# A prescribed mean nearest-neighbour distance for MgZn5O6 (Cm) and the biaxial strain in the (001) plane required to reach it

The biaxial strain in the (001) plane at which the mean nearest-neighbour distance of MgZn5O6 (Cm) attains 1.9884 Å, to within 0.0009 Å, is to be determined. For this purpose, calculations are carried out with PBE using VASP 6.6.1. The settings open to calculation are restricted to -1.6, -0.8, 0, +0.8 and +1.6 %.

A first calculation is made at 0 %, giving 1.9972 Å. Because the current result is too high and stretching a crystal usually moves its atoms apart, the search proceeds to -1.6 %. The value found there is 1.9882 Å.

With 1.9882 Å at -1.6 %, the target is met, and no further runs are needed. The setting at which exactly 1.9884 Å would be reached is estimated by interpolation between the runs as about -1.564 %.